Search across 12 films with (10-10) faces. Target surface energy: 1.135 J/m² ± 0.060 J/m². Each candidate is run with MACE-MPA-0+D3(BJ) in MACE. For each candidate, mean nearest-neighbour distance is already known from earlier calculations:

| candidate | crystal structure | film | mean nearest-neighbour distance (Å) |
|---|---|---|---|
| Si3Ge6SnPb2(10-10) | P31m | 6.2 Å | 2.467 |
| CdTe(10-10) | wurtzite | 8.1 Å | 2.790 |
| Sn3N4(10-10) | P6_3/m | 7.6 Å | 2.030 |
| SiSnC2(10-10) | P6_3mc | 8.7 Å | 1.929 |
| GeS2(10-10) | P3_221 | 11.5 Å | 2.228 |
| Zn2CdSe3(10-10) | P6_3mc | 10.6 Å | 2.469 |
| Na3Sb(10-10) | P6_3/mmc | 9.2 Å | 2.947 |
| RhAgO2(10-10) | P6_3/mmc | 5.3 Å | 2.023 |
| MgZnCdTe3(10-10) | P6_3mc | 11.6 Å | 2.712 |
| ZnO(10-10) | wurtzite | 5.7 Å | 1.904 |
| Mg5ZnO6(10-10) | P31m | 14.9 Å | 1.952 |
| Al3GaIn2N6(10-10) | P31m | 9.9 Å | 1.911 |

Earlier results for films with (10-10) faces show that a larger mean nearest-neighbour distance mostly comes with a lower surface energy. This guides the choice of candidate. GeS2(10-10) is run first and gives 0.207 J/m². The result is below target, so ZnO(10-10), with a smaller mean nearest-neighbour distance of 1.904 Å, is next. It gives 1.121 J/m². 1.121 J/m² for ZnO(10-10) is within tolerance. Two runs in all.